**Which of the crystals that contain iodine has the minimum direct gap we want**

Let's search 11 crystals that contain iodine for one whose minimum direct gap comes to 0.6 eV, within 0.1 eV, calculating one candidate at a time with PBEsol in GPAW 26.7.0.

The table below lists the formation energy of each candidate, known from earlier calculations.

<table>
<tr><th>candidate</th><th>formation energy (eV/atom)</th></tr>
<tr><td>KBaI2Br (P4/mmm)</td><td>-1.79</td></tr>
<tr><td>Cs2HfI3Cl3 (R3m)</td><td>-1.78</td></tr>
<tr><td>Cs3I2Br (C2/m)</td><td>-1.78</td></tr>
<tr><td>RbCdH2I3O (Cc)</td><td>-1.12</td></tr>
<tr><td>CsNaICl (P4/mmm)</td><td>-1.58</td></tr>
<tr><td>Cs2Pb2IBr5 (Cmmm)</td><td>-1.37</td></tr>
<tr><td>K2LuAgI6 (Fm-3m)</td><td>-1.29</td></tr>
<tr><td>LiI (rock salt)</td><td>-1.39</td></tr>
<tr><td>AlGaAg2As2I2 (C2)</td><td>-0.18</td></tr>
<tr><td>CsI (rock salt)</td><td>-1.72</td></tr>
<tr><td>Cs2SnI4Br2 (Imm2)</td><td>-1.24</td></tr>
</table>

So for crystals that contain iodine, earlier results say the formation energy and the minimum direct gap mostly move in opposite directions. A higher formation energy tends to mean a smaller minimum direct gap, and we pick on that basis.

First up is Cs2Pb2IBr5, at 1.4 eV.

The value is too high. A crystal with a higher formation energy is taken next, RbCdH2I3O (-1.12 eV/atom), and gives 2.6 eV.

So RbCdH2I3O is a step the wrong way, which tells us there's more to this than the formation energy. Since the value is too high, AlGaAg2As2I2 is calculated next, its formation energy (-0.18 eV/atom) being higher. The result is 0.6 eV.

So this is the crystal we were looking for.